The task is to find the share of P replaced by Bi at which the maximum gap near the Fermi level of GaP (zinc blende) reaches 1.26 eV, within 0.05 eV. Calculations with LDA in CP2K answer this. Calculations are available only at 0, 3.7, 6.25 and 12.5 %.

A first calculation at 6.25 % yields 1.08 eV. The target is higher than this. To learn which way to go, a second run is made at 0 %. It yields 1.43 eV.

A linear estimate gives about 3.0 %. The run is made at 3.7 %, as close as the settings allow. The result is 1.25 eV. The tolerance is met. The search took three runs in total.